A search over the strain along [0001] under uniaxial stress for a given longitudinal speed of sound of NaInO2 (R-3m)

Using PBEsol in Quantum ESPRESSO 7.5, we searched for the strain along [0001] under uniaxial stress at which the longitudinal speed of sound of NaInO2 (R-3m) equalled 5.65 km/s within 0.01 km/s. Calculations were limited to the settings -2.25, -1.5, -0.75 and 0 %.

We began at 0 % and obtained 5.60 km/s.

With the first run at the end of the available range and its result too low, every remaining candidate lay on one side. We took -0.75 % next and obtained 5.65 km/s.

This fell within the tolerance, so the search was complete after two runs.